This workflow searches 14 films with (001) faces for an ionisation energy of 9.570 eV, accepting results within 0.200 eV. Each candidate is calculated in turn with PBE0@PBE in GPAW 26.7.0. These calculations start from structures that had already been relaxed with PBEsol. Earlier calculations give the following values of band gap for the candidates.

```
candidate       crystal structure              film  band gap (eV)
YNbO4(001)                   P2_1            15.8 Å            4.5
CsBSe3(001)                P2_1/c             8.9 Å            3.4
KAgSiO3(001)                 C2/c             7.5 Å            4.6
WPbO4(001)                 I4_1/a            14.9 Å            5.1
MgZnO2(001)              I4_1/amd             8.5 Å            3.8
ZrGeO4(001)                I4_1/a            10.5 Å            6.7
Ir2SbAsS2(001)               P2_1            11.8 Å            1.6
SrMgO2(001)                  Pnma            16.3 Å            5.2
Si3Ge2(001)                  C2/m  16.0 Å, H-capped            2.2
RbSO2F(001)                P2_1/m             6.8 Å            6.9
SnF2(001)                P4_12_12            10.2 Å            4.6
TaAlO4(001)                  C2/m            18.5 Å            6.5
SrF2(001)                    Pnma            11.1 Å            8.8
GeSnO4(001)               P-42_1m             6.1 Å            3.8
```

The choice of candidate is guided by earlier results for films with (001) faces: in these, the band gap and ionisation energy mostly rise together, so a larger band gap points to a higher ionisation energy.

First, TaAlO4(001) is calculated, giving 8.530 eV.

The last result is short of the target, so the search moves to RbSO2F(001), which has a larger band gap (6.9 eV). It returns 7.774 eV.

This goes against expectation: RbSO2F(001) brings the value further from the target, so factors other than the band gap play a part. The search proceeds. Since the value is too low, SrF2(001) is tried next because of its larger band gap of 8.8 eV. Its result is 9.444 eV.

The value is close enough to 9.570 eV, so this is the crystal required.